The runs below seek the share of Te replaced by Se at which Bi2Te3 (R3m) has a lattice parameter a of 7.57 Å, within 0.02 Å. All of them were carried out with optB86b-vdW in VASP. Calculations in this data set can be run only at 0, 33.3, 66.7, 83.3 and 100 %, and no intermediate settings are available.

A first calculation at 83.3 % returns 7.22 Å. Being too low, this first value calls for a second run to find the direction. At 33.3 % the result is 7.41 Å.

Moving in the same direction as before, since the previous step fell short, the next run at 0 % yields 7.58 Å. That result lies close enough to the target of 7.57 Å, and no further runs were needed.